**Screening of crystals of space group P-3m1 that contain niobium by density**

The question addressed was which of 14 crystals of space group P-3m1 that contain niobium would have a density of 5.780 g/cm³ with a tolerance of 0.200 g/cm³. Calculations with PBE in VASP were performed on one candidate at a time. The following table gives the mean atomic mass of each candidate, which was known before the search began.

```
candidate     mean atomic mass (u)
Hf5NbN6                         89
LiNbO2                          33
Y2NbTe2S                        93
HfNbAlC                         78
NbV2C3                          38
Sr2MgNb2PbO9                    49
Hf3TaNb2C6                      81
Ti2Nb                           63
Zr5NbN6                         53
Ti5NbN6                         35
Nb2MoN3                         54
K3Ta2NbO9                       48
NbMnBi2                        141
HfNbC2                          74
```

Earlier results for crystals of space group P-3m1 that contain niobium showed that those with a higher mean atomic mass mostly had a higher density, and this guided the choice of candidates.

1. The first calculation, for LiNbO2, yielded 4.965 g/cm³.
2. To raise the result, a candidate with a higher mean atomic mass was selected, namely K3Ta2NbO9 (48 u). It gave 6.066 g/cm³.
3. The value lay above the target, so the search moved to a lower mean atomic mass. For NbV2C3, with 38 u, the calculation gave 6.534 g/cm³.
4. The result for NbV2C3 moved away from the target, contrary to the rule of thumb, which showed that the mean atomic mass was not the only factor. To lower the result, a candidate with a lower mean atomic mass was selected, namely Ti5NbN6 (35 u). It gave 5.882 g/cm³.

This crystal matched the target of 5.780 g/cm³, and the search ended after four runs.